### The biaxial strain in the (010) plane at which In3Ag3SnSb (Pm) reaches a given mean nearest-neighbour distance

Using PBE in VASP, we look for the biaxial strain in the (010) plane that gives In3Ag3SnSb (Pm) a mean nearest-neighbour distance of 2.890 Å, within 0.002 Å. For this question the available settings are -2.4, -1.2, 0, +1.2 and +2.4 %, and the answer must be drawn from among them.

Starting at 0 %, we find 2.874 Å.

It helps here to recall that stretching a crystal usually moves its atoms apart. The value obtained so far is too low, so the next run uses +1.2 %, on the side this indicates, and yields 2.883 Å.

A straight line through the last two runs reaches the target at about +2.1 %. The nearest setting available is +2.4 %, which gives 2.890 Å.

The result meets the target of 2.890 Å within the tolerance, which ends the search after three runs.

It is useful to see the whole sequence at once, and the table below gives each run in the order in which it was made.

| strain (%) | mean nearest-neighbour distance (Å) |
|---|---|
| 0 | 2.874 |
| 1.2 | 2.883 |
| 2.4 | 2.890 |